The aim is to find the biaxial strain in the (001) plane at which MgGeO3 (C2/m) has a strain normal to the plane of 0.53 %, to within 0.10 %. Calculations were carried out with rigid-ion Morse in LAMMPS 22 Jul 2025. Results can be obtained at -2, -1, +1 and +2 %, but not at intermediate or further settings.

Starting at -2 %, the calculation returns 1.10 %.

The result up to this point is too high. Given that a crystal that is stretched in a plane usually gets thinner across it, the setting -1 % is taken next, and it gives 0.53 %.

The run at -1 %, giving 0.53 %, lies within the tolerance, which ends the search after two runs.